This entry records a search for the biaxial strain in the (001) plane that brings the minimum direct gap of Al2InN3 (Cmc2_1) to 1.97 eV, with a tolerance of 0.02 eV. Each run uses PBEsol in Quantum ESPRESSO. Structural relaxation was carried out separately, with r2SCAN, before these values were calculated. Calculations are available only at -2, -1, 0, +1 and +2 %.

The search begins at +1 %, which gives 2.11 eV.
Too high, but with only one point the direction is unclear. A second run at −1 % gives 2.35 eV.
A straight line through the last two runs reaches the target at about +2.2 %. The nearest available setting is +2 %, which gives 1.98 eV.
That is close enough to the target of 1.97 eV, and the search stops after three runs.